To find which of 15 crystals of space group P3m1 that contain oxygen comes within 2.00 GPa of an elastic constant C13 of -22.95 GPa, I ran MACE-MPA-0 in MACE for one candidate at a time.

Earlier calculations already give the volume per atom of every candidate. They are listed below.

```
candidate,volume per atom (Å³)
BaSrSnPbO6,19.4
MgCdCoO3,13.7
Zn2GeO3,13.9
CuGeO2,13.1
MgZnCuO3,12.2
Rb2KTa2NbO9,13.7
GdScO3,13.0
Zn2CdO3,13.8
Zn2CuO3,12.2
LaEuO3,15.9
AlGaCO,12.4
Zn2HgO3,14.2
Zn3SnO4,13.8
MnZnO2,13.2
ZrHfSnO6,11.2
```

For crystals of space group P3m1 that contain oxygen, earlier results show a lower elastic constant C13 mostly in those with a larger volume per atom. The search follows this.

1. The search begins with Zn2HgO3, whose elastic constant C13 is 76.39 GPa.
2. Since the value is too high, the next choice is BaSrSnPbO6, whose volume per atom is larger at 19.4 Å³. The result is -23.91 GPa.

This is the crystal I was looking for, so the search ends here.